Among 11 crystals that contain nitrogen, a crystal with an effective hole mass of 0.79 mₑ (tolerance 0.02 mₑ) is sought. Candidates are calculated one after the other with LDA using CP2K. The geometries used here had been relaxed with r2SCAN. In the following table, the band gap known from earlier calculations is shown for each candidate.

| candidate | band gap (eV) |
|---|---|
| YScInN3 (Cm) | 0.90 |
| Zn4SiGeSn2N8 (P1) | 1.49 |
| Al2BN3 (P3m1) | 4.40 |
| Sc4AlInN6 (C2/m) | 0.84 |
| Al5B2N7 (R3m) | 2.99 |
| Sc4AlIn3N8 (Pm) | 1.01 |
| ScIn2N3 (P3m1) | 0.68 |
| YSc4InN6 (Cm) | 0.47 |
| ScGa5N6 (P3m1) | 2.01 |
| Sc5GaN6 (P-6m2) | 0.91 |
| AlGaB2N4 (Cm) | 4.07 |

In earlier results for crystals that contain nitrogen, the band gap and the effective hole mass mostly rise together: a larger band gap is accompanied by a larger effective hole mass. The choice of candidates follows this trend.

The search is begun with ScIn2N3, for which 0.42 mₑ is obtained.

As the value lies below the target, Al5B2N7 is selected, having a larger band gap of 2.99 eV. It gives 0.93 mₑ.

By a straight line through the last two points, the target lies near a band gap of 2.36 eV. ScGa5N6, with 2.01 eV, comes closest and gives 0.54 mₑ.

On the basis of the results obtained and the rule by which the search was guided, the wanted crystal is expected to have a band gap between 2.01 eV and 2.99 eV. No untried candidate falls within this range, and the search is therefore closed without a match. The closest result, 0.93 mₑ, was obtained for Al5B2N7.